The task was to find which of 10 crystals that contain gallium had a minimum direct gap of 3.67 eV, within 0.10 eV. The minimum direct gap was calculated with PBE in SIESTA for one candidate at a time. The crystal structures used here had been relaxed beforehand with LDA. The table below gives the mean atomic mass of every candidate, which was known before the search.

```
candidate          mean atomic mass (u)
La2GaInO6 (R-3)                      56
InGaZnO4 (R3m)                       45
GaAlSb2 (Cm)                         85
GaAlN2 (Cm)                          31
TaNbGa2O8 (I-4m2)                    45
GaIn2N3 (P3m1)                       57
Sc3GaO6 (R3)                         30
ScGaInN3 (C2/m)                      45
Sc2AlGaO6 (P-6m2)                    28
Ga4Sb2AsP (Ama2)                     79
```

Earlier results for crystals that contain gallium showed that those with a higher mean atomic mass mostly had a smaller minimum direct gap, and this was used to guide the choice of candidates.

First, ScGaInN3 was calculated, giving a minimum direct gap of 1.85 eV.

This was too low, so a crystal with a lower mean atomic mass was chosen next: Sc2AlGaO6, whose mean atomic mass was 28 u. It gave 3.59 eV.

The search finished with Sc2AlGaO6, whose result of 3.59 eV met the target after two runs.